# Tuning the minimum direct gap of YAlGaN3 (Imm2) by biaxial strain in the (001) plane

Which biaxial strain in the (001) plane gives YAlGaN3 (Imm2) a minimum direct gap of 1.45 eV, within 0.01 eV? Runs with PBEsol in VASP are used to find it. Runs are available only at 0, +0.8, +1.6 and +2.4 %.

The first run, at 0 %, gives 1.52 eV. The starting setting was the most extreme one available. Its value exceeded the target. Settings on the far side do not exist, so the search moved the other way. With +1.6 %, the value is 1.45 eV. The search finished after two runs. The last result is within the tolerance.